Goal: find, among 10 crystals of space group P4/mmm, a crystal whose volume per atom is 7.116 Å³ within 0.700 Å³. Calculations use PBE in the unnamed code, one candidate at a time. Below, each candidate with its mean atomic mass, which is known beforehand.

```
candidate	mean atomic mass (u)
B2C	11
LiTaH4	32
ZrF2	43
Be2Ir	70
RbCuS2	53
Hf3TiO3	90
Al5Co3Ru2	51
MgMoH4	21
Y3S	75
HfBeC2N	45
```

Among crystals of space group P4/mmm, a higher mean atomic mass has mostly gone with a larger volume per atom in earlier results, so the choice is made with that in mind.

A first calculation on Y3S returns 26.169 Å³.

The result lies above the target, so the search moves to a lower mean atomic mass. B2C, at 11 u, gives 6.979 Å³.

Close enough to 7.116 Å³. This crystal is the one, found after two runs.